For LiIn2BiSe2 (I-4m2), the share of Se replaced by S is sought at which the volume per atom equals 30.06 Å³ to within 0.10 Å³. The calculations use HSE06 in the unnamed plane-wave code. Runs may be made at 0, 25, 50, 75 and 100 %. No other settings are possible.

Starting at 75 %, the result is 27.98 Å³. Since the result lies below the target and the direction is not yet known, a second run is made at 50 %, giving 28.66 Å³. Moving in the same direction, the next run is made at 0 %, since the last step fell short. The result is 30.04 Å³. This meets the target: at 0 %, the value is 30.04 Å³. In all, three runs were made.